**Crystals that contain phosphorus: screening by density**

Which of 9 crystals that contain phosphorus has a density of 4.148 g/cm³, within 0.050 g/cm³? To answer this, the density is computed for each candidate in turn, with BLYP+D3 in SIESTA 5.4.2.

The candidates and their known mean atomic mass are listed below.

\begin{tabular}{lr}
\hline
candidate & mean atomic mass (u) \\
\hline
Zn2PBr (R3m) & 60.41 \\
Al2GaSb2P (Cm) & 66.36 \\
Al2GaAs2P (Cm) & 50.75 \\
GaInP2 (P3m1) & 61.62 \\
AlIn3P4 (Cm) & 61.92 \\
MgGeP2 (Pna2\_1) & 39.72 \\
Al2GaAsP2 (I-4m2) & 43.43 \\
NaLaMg4P4 (P2/m) & 38.30 \\
Al2GaPN2 (Cm) & 30.45 \\
\hline
\end{tabular}

In selecting candidates, use was made of the observation that crystals that contain phosphorus with a higher mean atomic mass mostly have a higher density, according to earlier results.

The first candidate is GaInP2, with a calculated density of 4.216 g/cm³. The value exceeds the target. The next candidate therefore has a lower mean atomic mass: Zn2PBr, at 60.41 u, which gives 4.169 g/cm³. Its value lies within the tolerance, and it is thus the crystal sought.